## Tuning the volume per atom of Fe6SiGe (P4/mmm) by varying the biaxial strain in the (001) plane

We look for the biaxial strain in the (001) plane that brings the volume per atom of Fe6SiGe (P4/mmm) to 11.80 Å³, with a tolerance of 0.01 Å³, using SevenNet-0 calculations in SevenNet. The set of available settings is limited to -2, -1, 0, +1 and +2 %.

Starting at 0 %, we obtain 11.74 Å³.

The value so far is too low. Since stretching a crystal usually gives it more volume, the next setting should be +1 %, which gives 11.80 Å³.

This is within the tolerance, so the search stops here.